Screening films with (110) faces by their ionisation energy

Our goal is an ionisation energy of 5.277 eV, within 0.060 eV, and the candidates are 10 films with (110) faces. Each is calculated separately with r2SCAN using GPAW. It should be kept in mind that the geometries come from a prior relaxation with PBE.

From earlier calculations, we know the band gap of each candidate. The values are collected in the table below.

| candidate | crystal structure | film | band gap (eV) |
|---|---|---|---|
| GeSn(110) | zinc blende | 11.0 Å, H-capped | 0.59 |
| AgGaS2(110) | I-42d | 10.2 Å | 1.94 |
| LiAgSi4N6(110) | – | 9 Å, Ag at the surface | 2.27 |
| AlAs(110) | zinc blende | 4.1 Å | 2.28 |
| LiSi2N3(110) | – | 9 Å, Li at the surface | 4.17 |
| Si(110) | Ia-3 | 7.1 Å, H-capped | 1.33 |
| In2SbP(110) | – | 8 Å, Sb at the surface | 0.86 |
| KBH4(110) | F-43m | 9.4 Å | 6.08 |
| TiSnSe4(110) | Imma | 5.3 Å | 0.70 |
| SiGe(110) | zinc blende | 6.0 Å, H-capped | 1.79 |

In earlier results for films with (110) faces, a larger band gap has mostly been accompanied by a higher ionisation energy. We use this trend to decide which of the candidates to examine.

1. The search begins with GeSn(110), which yields 4.608 eV.
2. Being below the target, the result points toward a larger band gap, so we calculate AgGaS2(110) (1.94 eV) and find 6.188 eV.
3. The linear estimate based on the two most recent results is a band gap of about 1.16 eV. Si(110) comes closest among the remaining crystals, at 1.33 eV, and gives 4.832 eV.
4. From the last two points, a straight line reaches the target at a band gap of about 1.53 eV. We therefore calculate SiGe(110), whose band gap of 1.79 eV is closest, and obtain 4.883 eV.

The results gathered so far, read alongside the rule that steered the search, point to a band gap somewhere between 1.79 eV and 1.94 eV for the crystal we are looking for. None of the remaining candidates lies in that range, so the search stops here. Of all the crystals computed, SiGe(110) came nearest, at 4.883 eV.